### Target mean nearest-neighbour distance of CdCuS2 (P-4m2): determination of the pressure

Calculations with MACE-MPA-0 in MACE determine the pressure at which the mean nearest-neighbour distance of CdCuS2 (P-4m2) comes to 2.308 Å, within 0.003 Å. Calculations are available only at 0, 2, 4 and 6 GPa.

Starting at 0 GPa gives 2.357 Å. Because pressure usually brings the atoms closer together, a value that is too high calls for a move to 2 GPa. That setting gives 2.331 Å. The last two runs, joined by a straight line, reach the target at about 3.8 GPa. The run at 4 GPa, the nearest setting, yields 2.309 Å. This meets the target within the tolerance, and no further runs are needed.